At which biaxial strain in the (001) plane does the density of SiO2 (rutile) reach 4.243 g/cm³, within 0.010 g/cm³? Calculations with PBE in CP2K 2026.2 are used to find out. The accessible settings are limited to -2, -1, 0, +1 and +2 %.

At −1 %, the starting point, the result is 4.188 g/cm³. The value so far is too low. Since stretching a crystal usually lowers its density, the next setting is −2 %. It gives 4.250 g/cm³. The search ends here, after two runs. The result is within the tolerance.